Which of 12 crystals of space group Pmm2 that contain silicon has a density of 7.4 g/cm³, within 0.3 g/cm³? To answer this, the density is calculated candidate by candidate at the r2SCAN level using the unnamed plane-wave code. The candidates and their known values of the mean atomic mass are given in the following table.

```
candidate   mean atomic mass (u)
Zr2TaMoSi4                    71
WMoSiGe                       95
Ir2SiGe                      121
Co2PtRuSi8                    53
ZrTiNb2Si4                    55
ZrTiTa2Si4                    77
Ta2SiGe                      116
SiGe2C                        46
TiWSiC                        68
SiGe7                         67
ZrHfMo2Si4                    72
SiSn4C3                       67
```

For crystals of space group Pmm2 that contain silicon, earlier data suggest that the density is mostly higher where the mean atomic mass is higher, which is used to direct the search.

1. ZrTiNb2Si4 is calculated first and gives 5.6 g/cm³.
2. Since the result lies below the target, the next candidate should have a higher mean atomic mass. The choice is Zr2TaMoSi4 (71 u), giving 7.0 g/cm³.
3. A straight line through the last two results places the target at a mean atomic mass of about 76 u. Of the remaining candidates, ZrTiTa2Si4 (77 u) comes closest and gives 8.0 g/cm³.
4. From a linear estimate through the last two points, the target should lie at a mean atomic mass of approximately 73 u. We therefore calculate ZrHfMo2Si4 (72 u), the nearest remaining candidate, obtaining 7.3 g/cm³.

The target is reproduced within the tolerance, and this crystal is accordingly selected.